Using PET-OMat-S+D3(BJ) in UPET, the density of Au5HCl4 (I4/mmm) is calculated at several values of the pressure until it comes to 9.078 g/cm³, within 0.060 g/cm³. Only the following settings can be run: 0, 1.5, 3 and 4.5 GPa.

A first calculation at 0 GPa gives 7.828 g/cm³.

Current value: too low. Because pressure raises the density, the search moves toward 3 GPa. Result: 8.761 g/cm³.

The linear estimate from the last two runs is about 4.0 GPa. The nearest setting that can be used is 4.5 GPa. It gives 9.095 g/cm³.

This is within the tolerance, so the search stops here.